The mean nearest-neighbour distance of Zn5Te2Se3 (Imm2) depends on the strain along [001] under uniaxial stress. Runs with PBE+D3(BJ) in CP2K are used to find where it comes to 2.495 Å, within 0.001 Å. Runs can only be done at -1, 0, +1 and +2 %. Nothing in between is available.

Starting at 0 %, the calculation returns 2.492 Å. We know that stretching a crystal usually moves its atoms apart. With the value so far too low, the next setting to try is +2 %. It gives 2.498 Å. Joining the last two results by a straight line gives about +1.0 % for the target. At +1 %, the nearest setting, the result is 2.495 Å. This meets the tolerance, which ends the search after three runs.

The table lists all runs described above, in the order in which they were made.

| strain (%) | mean nearest-neighbour distance (Å) |
|---|---|
| 0 | 2.492 |
| 2 | 2.498 |
| 1 | 2.495 |